**Selecting one of the crystals of space group C2/m by its formation energy**

Among 8 crystals of space group C2/m, we look for a formation energy of -1.746 eV/atom. A deviation of up to 0.080 eV/atom is accepted. Candidates are calculated one by one with r2SCAN, using VASP.

Each candidate has a known mean atomic mass, as follows:

<table>
<tr><th>candidate</th><th>mean atomic mass (u)</th></tr>
<tr><td>Ti2AlN3</td><td>27.5</td></tr>
<tr><td>HfTi2N3</td><td>52.7</td></tr>
<tr><td>Ta2Nb3P5</td><td>79.5</td></tr>
<tr><td>CrW7</td><td>167.4</td></tr>
<tr><td>Ag4TeSe2S3</td><td>81.3</td></tr>
<tr><td>LaAlCu2O4</td><td>44.6</td></tr>
<tr><td>InSb</td><td>118.3</td></tr>
<tr><td>W2MoSi4Ge2</td><td>80.1</td></tr>
</table>

Earlier results for crystals of space group C2/m give a useful rule. A higher mean atomic mass mostly comes with a higher formation energy. So the mean atomic mass guides the choice. We start with Ag4TeSe2S3. The result is -0.052 eV/atom. Too high. We move to a lower mean atomic mass and pick Ti2AlN3, whose mean atomic mass is 27.5 u. This gives -1.716 eV/atom. So the search ends with this crystal, close enough to -1.746 eV/atom.